At which biaxial strain in the (001) plane does the volume per atom of Fe2Ni (I4/mmm) reach 11.520 Å³, to within 0.030 Å³? We answer this with PET-OMat-S calculations in UPET 0.3.1. Only the settings -2, -1, 0, +1 and +2 % are available for runs.

The first run, at 0 %, gives 11.396 Å³. The value so far is too low. Since stretching a crystal usually gives it more volume, the next run uses +2 %, which gives 11.626 Å³. A straight line through the last two runs reaches the target at about +1.1 %. The nearest available setting is +1 %, which gives 11.517 Å³. At +1 %, the result of 11.517 Å³ meets the target of 11.520 Å³, after three runs.